Target: a substitution energy of −0.463 eV, within 0.100 eV, among 10 point defects in crystals that contain caesium. Each candidate is calculated separately with PBEsol in GPAW.

For each candidate, the change in volume per atom from earlier calculations is as follows.

```
candidate,crystal structure,defect,change in volume (%)
Cs2P3,Fmmm,"K-doped, cell of 30 atoms",-1.210
Cs2SiSe4,C2/m,"Al-doped, cell of 28 atoms",-0.850
CsMo3S3,P6_3/m,"Sb-doped, cell of 28 atoms",2.685
Cs2SnI6,Fm-3m,"Ga-doped, cell of 36 atoms",-1.881
CsCl,CsCl type,"Se-doped, cell of 32 atoms",1.101
CsI,rock salt,"Cl-doped, cell of 32 atoms",-1.668
Cs3RbF4,Pm-3m,"Ba-doped, cell of 32 atoms",3.473
Cs2SiF6,Fm-3m,"Ga-doped, cell of 36 atoms",0.693
Cs2IBr,I4/mmm,"Se-doped, −0.8% biaxial strain in the (001) plane, cell of 32 atoms",0.421
Cs2LiInCl4,P4mm,"Se-doped, cell of 32 atoms",0.416
```

The selection uses a trend seen in earlier results for point defects in crystals that contain caesium: a larger change in volume per atom mostly comes with a higher substitution energy.

1. The search begins with Ba-doped Cs3RbF4, for which the calculated substitution energy is 0.296 eV.
2. Too high. Moving to a smaller change in volume per atom, Sb-doped CsMo3S3 (2.685 %) is calculated next and gives 3.572 eV.
3. The result for Sb-doped CsMo3S3 moved away from the target, against the rule of thumb. The change in volume per atom is therefore not all that counts. The search continues. Since the result exceeds the target, the search turns to Al-doped Cs2SiSe4, whose change in volume per atom is smaller, at −0.850 %. Its result is 0.283 eV.
4. Linear estimate from the last two points: target at a change in volume per atom of about −1.652 %. Closest remaining candidate: Cl-doped CsI, at −1.668 %. Result: −0.472 eV.

Cl-doped CsI gives −0.472 eV and so meets the target.